Using PBEsol in VASP, we search for the strain along [001] under uniaxial stress that gives TaNbAs2P2 (Cm) a volume per atom of 16.644 Å³, within 0.010 Å³. Calculations were possible only at 0, +1, +2 and +3 %.

We start at +3 %, which gives 16.886 Å³. The value so far is too high. Since stretching a crystal usually gives it more volume, the next setting should lie on the side that corrects this, so we try +1 %, which gives 16.729 Å³. A linear estimate from the last two runs puts the target near −0.1 %, so we run at 0 %, the closest setting available, and get 16.648 Å³. Since the result now agrees with the target within the tolerance, no further runs are needed.